### Searching crystals that contain titanium for a chosen density

Here the task was to find, among 15 crystals that contain titanium, a crystal with a density of 6.66 g/cm³ (tolerance 0.20 g/cm³). We worked through them one by one with PBE calculations in ABINIT.

For every candidate the mean atomic mass was on hand from the start, listed in the table below.

```
candidate   structure  mean atomic mass (u)
TiWSi2          P-6m2                  72.0
TiTa3C4        P4/mmm                  79.8
Ti2Pt2SiGe      P-4m2                  97.8
Ti2CdN2          P4mm                  47.2
TiTaGaO6       P4_2nm                  43.8
TiGe2            Fddd                  64.4
LuTi5          P6/mmm                  69.1
SrCaTi2O6        Amm2                  31.9
NaTi2BiO6        C2/m                  42.4
TiAl2Ru3        P-3m1                  67.5
TiSiSN2            Cm                  27.2
Ti4WC5           R-3m                  43.5
ZrTi          WC type                  69.5
HfTiSn2O8        P3m1                  49.3
ZrTi2B6          R-3m                  28.0
```

We relied on a trend from earlier results for crystals that contain titanium: a higher mean atomic mass mostly came with a higher density.

We picked Ti2CdN2 to start with, and it came out at 4.72 g/cm³. The value was too low. Next came TiGe2, a crystal with a higher mean atomic mass (64.4 u), and it gave 6.61 g/cm³. So this crystal was the one, and the search ended.